### Search among crystals of four elements for a crystal with the wanted maximum zone-centre phonon frequency without LO shift

Candidates come from a set of 11 crystals of four elements, and PBEsol calculations in VASP 6.6.1 give the maximum zone-centre phonon frequency without LO shift of each in turn until one reaches 537 cm⁻¹, within 40 cm⁻¹. From earlier calculations, the volume per atom of every candidate is already known:

```
candidate,structure,volume per atom (Å³)
YNi2B2C,I4/mmm,10.6
Zn3CdHgS5,R3m,21.5
Na2SrCdSb2,Pmc2_1,28.8
LiBePS4,I-4,18.7
Zr2Nb2CN,P4mm,14.8
LaHfNO2,Pmma,13.8
KAsCO,R3m,27.5
CsLiTa2O6,Pmm2,17.9
Zn2CdSe2S,I-4m2,23.1
Hg5TeSe2S2,Imm2,28.6
ScAuTeS,Pmm2,22.2
```

For crystals of four elements, earlier results indicate that the volume per atom and the maximum zone-centre phonon frequency without LO shift mostly move in opposite directions. The search therefore picks candidates by their volume per atom.

The first candidate is LaHfNO2, with a maximum zone-centre phonon frequency without LO shift of 905 cm⁻¹.

This is too high, so the next candidate has a larger volume per atom: LiBePS4, at 18.7 Å³. It gives 575 cm⁻¹.

With this result, the crystal matches the target, and the search finishes.